At what biaxial strain in the (10-10) plane does the minimum direct gap of BN (wurtzite) reach 8.04 eV, to within 0.01 eV? Calculations with WC in FLEUR MaX-R8.1 answer the question. Each structure had first been relaxed with PBEsol, a separate method from that used for the calculations themselves. The choice is limited, as the calculations can be carried out only at 0, +0.5, +1 and +1.5 %.

The first run, at 0 %, gives 8.23 eV. The search began at an extreme setting, and the result came out too high. That leaves settings on one side only. Trying +1 % next gives 8.13 eV. If the last two results are joined by a straight line, the target lies at about +1.90 %. The nearest setting available, +1.5 %, gives 8.03 eV. Close enough to the target of 8.04 eV, that result ends the search.

The table that follows brings together every run mentioned so far, in the order in which it was made.

\begin{tabular}{lr}
\hline
strain (\%) & minimum direct gap (eV) \\
\hline
0 & 8.23 \\
1 & 8.13 \\
1.5 & 8.03 \\
\hline
\end{tabular}